Searching crystals of space group P2/m for a chosen bulk modulus

Here we have 10 crystals of space group P2/m. We want one whose bulk modulus is 16.21 GPa, give or take 1.00 GPa. The runs use PBE+D3(BJ) in VASP, one candidate at a time.

Earlier calculations give the volume per atom of each candidate. The table below lists them.

| candidate | volume per atom (Å³) |
|---|---|
| GeSeS | 20.841 |
| ZrPtS4 | 19.683 |
| MgCdCl4 | 23.638 |
| Mg2Br3Cl | 25.414 |
| TiPtS4 | 18.167 |
| ScAgCl4 | 24.661 |
| HfNbS4 | 19.675 |
| PtSnSe2S2 | 21.605 |
| HfPtS4 | 19.742 |
| AgSbBr4 | 30.085 |

Earlier results for crystals of space group P2/m show a pattern. Those with a larger volume per atom mostly have a lower bulk modulus. We use this to choose the next candidate.

1. Our first choice is MgCdCl4. The calculated bulk modulus is 22.22 GPa.
2. Too high. We need a larger volume per atom, so we take ScAgCl4 (24.661 Å³). It gives 16.90 GPa.

It is within the tolerance, so the search ends with this crystal.